## Dependence of the minimum optical phonon frequency of LiAl (Fd-3m) on strain along [001] under uniaxial stress

The question addressed here is at which strain along [001] under uniaxial stress the minimum optical phonon frequency of LiAl (Fd-3m) reaches 261.8 cm⁻¹, within 0.7 cm⁻¹. It is answered by PBE calculations in GPAW. The set of settings at which runs are possible is limited to 0, +1, +2 and +3 %.

The first run, at +2 %, gives 257.6 cm⁻¹. As the result is too low and its dependence on the setting is not yet known, a second run follows at +1 %, which yields 262.3 cm⁻¹. Since this is within the tolerance, the search terminates here, having required two runs.